The task: among 13 films with (010) faces, find one with an ionisation energy of 4.9 eV, within 0.2 eV. Each candidate is calculated in turn with HSE06@PBE in GPAW. The structures were relaxed beforehand with PBE, a different method.

We start from earlier calculations. They give the following band gap for the candidates.

```
candidate         crystal structure                    film  band gap (eV)
Ga3AlAs4(010)                    Cm                   8.1 Å          2.028
GeSnN2(010)                    Ima2                  11.7 Å          1.251
SiGeO4(010)                    Cmmm                  15.5 Å          3.844
Al2Ga2InAs5(010)                 Cm                   4.1 Å          2.398
BaAg2SnSe4(010)                I222                  11.6 Å          1.903
SiO2(010)                    Pna2_1                  10.7 Å          5.567
CaMgF4(010)                    Cmmm                  14.3 Å          7.961
PbCO3(010)                     Pnma                   5.2 Å          5.432
ZnAs(010)                      Pbca                   7.3 Å          1.657
Pb3TeSeS(010)                  Imm2                   6.3 Å          1.743
Si3GeO8(010)                   Cmmm                   9.1 Å          4.030
Zr2SO3(010)                       –  10 Å, S at the surface          3.604
Al2GaAs2P(010)                   Cm                   6.0 Å          1.027
```

For films with (010) faces, earlier results help. When the band gap is larger, the ionisation energy is mostly higher as well. The choice follows this trend.

For CaMgF4(010), the first candidate, the calculation gives 10.1 eV. The value is above the target. Next is Al2Ga2InAs5(010), with a smaller band gap of 2.398 eV. It gives 5.8 eV. The linear estimate is a band gap of about 1.234 eV. Nearest among the rest is GeSnN2(010), with 1.251 eV. Its result is 4.8 eV. The result matches 4.9 eV within the tolerance. The search among the crystals stops here.